Using PBEsol in the unnamed plane-wave code, we will calculate the density of 11 crystals of space group P4/mmm that contain nitrogen one by one until we find one at 7.685 g/cm³, allowing a deviation of 0.300 g/cm³. To guide the choice, the table below gives the known mean atomic mass for every candidate.

| candidate | mean atomic mass (u) |
|---|---|
| ZrCrCN | 42 |
| ZrInN2 | 59 |
| Zr3NbN4 | 53 |
| TaMoCN | 76 |
| VCrCN | 32 |
| Sc2BN3 | 24 |
| ZrHfV2N4 | 53 |
| ZrHf3N4 | 85 |
| Ga2PN | 46 |
| Sr6TeCN2 | 69 |
| ScHfN2 | 63 |

For crystals of space group P4/mmm that contain nitrogen, earlier results show a common pattern: when the mean atomic mass is higher, the density is mostly higher as well. Let's use that to pick candidates.

First on the list is VCrCN, which gives a density of 6.378 g/cm³. This is too low, so a crystal with a higher mean atomic mass is taken next: ZrCrCN, with 42 u. It gives 6.631 g/cm³. From the last two results, a linear estimate points to a mean atomic mass of roughly 84 u. We try ZrHf3N4, whose mean atomic mass of 85 u is nearest, and obtain 12.322 g/cm³. The value lies above the target. A crystal with a lower mean atomic mass is therefore next: Zr3NbN4, whose mean atomic mass is 53 u. It gives 7.650 g/cm³. The result for Zr3NbN4 is 7.650 g/cm³, close enough to 7.685 g/cm³, so the search ends after four runs.